Target: a mean nearest-neighbour distance of 2.552 Å for Cu3Pt (C2/m), to within 0.002 Å. Variable: biaxial strain in the (100) plane. Calculations: MEAM, LAMMPS. Calculations are available only at -2.25, -1.5, -0.75 and 0 %.

An initial calculation at -2.25 % gives 2.534 Å.

It is known that stretching a crystal usually moves its atoms apart. As the value so far is too low, the search continued with -1.5 %. The result was 2.551 Å.

The deviation from the target 2.552 Å is within the tolerance, so the search stops here.